### Locating the biaxial strain in the (001) plane that gives SiGe (Pmma) a chosen strain normal to the plane

For SiGe (Pmma), the question is which biaxial strain in the (001) plane gives a strain normal to the plane of 0.4 %, to within 0.1 %. It is answered with PBE calculations in GPAW 26.7.0. The choice of setting is confined to -1, -0.5, +0.5 and +1 %.

First run: -0.4 % at +0.5 %. The value so far is too low. Since a crystal that is stretched in a plane usually gets thinner across it, the next setting is -0.5 %, which gives 0.4 %. That meets the target of 0.4 % within the tolerance, and the search stops after two runs.